## Which biaxial strain in its plane gives CaZnCl4 (single layer) the mean nearest-neighbour distance we want?

Using PBE in VASP 6.6.1, we search for the biaxial strain in its plane at which the mean nearest-neighbour distance of CaZnCl4 (single layer) equals 2.550 Å within 0.001 Å. In this exercise, calculations are limited to 0, +0.75, +1.5 and +3 %.

Starting at +3 %, we obtain 2.566 Å.

So far the value is too high. Since stretching a crystal usually moves its atoms apart, the next run uses +0.75 %, which gives 2.550 Å. We are within the tolerance now, so the search stops here after two runs.